We look for a lattice parameter a of 4.975 Å, within 0.005 Å, among 13 crystals of space group Pm-3. Each candidate is calculated separately. The method is r2SCAN, the unnamed program. Each candidate's mean atomic mass is known in advance. It is listed below.

```
candidate  mean atomic mass (u)
Ta6AlNi                     146
CuPtMo6                     104
V6SnSb                       68
AgPtMo6                     110
IrW7                        185
RhIrW6                      175
W7Mo                        173
PtIrMo6                     120
IrMo7                       108
V6SnPb                       79
PtRhMo6                     109
RhIrMo6                     109
Mn6AlNi                      52
```

The mean atomic mass helps us here. In earlier results for crystals of space group Pm-3, crystals with a higher mean atomic mass mostly also had a larger lattice parameter a.

Our first choice is Ta6AlNi. The calculated lattice parameter a is 5.121 Å. The result is too high. A crystal with a lower mean atomic mass should help. We choose Mn6AlNi, at 52 u, and get 4.873 Å. A linear estimate through the two most recent results gives a mean atomic mass of about 91 u. Of the candidates still available, V6SnPb lies nearest at 79 u, and its result is 4.963 Å. This lies below the target. So we move to a higher mean atomic mass. CuPtMo6 has 104 u and gives 4.938 Å. This goes against our guide. The result for CuPtMo6 is further from the target. Clearly the mean atomic mass does not decide everything. The search goes on. Since the result was too low, the next candidate needed a higher mean atomic mass. I chose PtIrMo6, with 120 u, and got 4.977 Å. This crystal meets the target of 4.975 Å. The search ends after five runs.